For CdSe (zinc blende), we vary the share of Se replaced by S until the density matches 5.61 g/cm³ within 0.04 g/cm³. All runs use PBEsol in VASP 6.6.1. The available settings are limited to 0, 25, 50, 75 and 100 %.

The search begins at 75 %, which gives 5.06 g/cm³. The value falls short of the target. To find the direction, we run a second calculation at 25 %, which gives 5.46 g/cm³. A linear estimate from the last two runs places the target near 6 %. We run the closest available setting, 0 %, and obtain 5.63 g/cm³. The search therefore ends after three runs, since the result falls within the tolerance.

The next table records the complete sequence of runs described in this section, in the order in which we made them.

| share replaced (%) | density (g/cm³) |
|---|---|
| 75 | 5.06 |
| 25 | 5.46 |
| 0 | 5.63 |